Searching among crystals of two elements for a crystal with a chosen minimum direct gap

Which of 11 crystals of two elements reaches a minimum direct gap of 6.830 eV, within 0.300 eV? To answer this, the minimum direct gap is computed with mBJ in VASP 6.6.1 for one candidate at a time. These calculations start from structures relaxed in a preceding step with PBE.

Each candidate's mean atomic mass is already known and serves as a guide. The values are listed below.

\begin{tabular}{lr}
\hline
candidate & mean atomic mass (u) \\
\hline
In2O3 (C2/m) & 55.53 \\
SnO2 (rutile) & 50.24 \\
In2O3 (R-3c) & 55.53 \\
BN (zinc blende) & 12.41 \\
GeTe (rock salt) & 100.11 \\
ZrO2 (I4\_1/amd) & 41.07 \\
SnO2 (I4/m) & 50.24 \\
SiGe (Pnma) & 50.36 \\
Al2O3 (R-3) & 20.39 \\
GaSb (zinc blende) & 95.74 \\
CdSe (wurtzite) & 95.69 \\
\hline
\end{tabular}

Earlier results for crystals of two elements indicate that a higher mean atomic mass mostly goes with a smaller minimum direct gap, and the workflow uses this to choose among the candidates.

Starting the search, In2O3 (R-3c) is calculated first and gives 2.912 eV. The result falls short of the target, so the search moves to BN, whose mean atomic mass of 12.41 u is lower. It gives 10.259 eV. From the last two points, a linear estimate suggests a mean atomic mass of roughly 32.54 u. The candidate nearest to this is ZrO2, with 41.07 u, and its result is 5.030 eV. With the last result too low, Al2O3 is chosen next for its lower mean atomic mass of 20.39 u. Its calculation gives 7.518 eV. The search finishes without success after four runs. The computed values, read together with the selection rule, narrow the expected mean atomic mass to the range from 20.39 u to 41.07 u, and no candidate that has not yet been run lies within it. The closest of the completed calculations was for Al2O3, which gave 7.518 eV.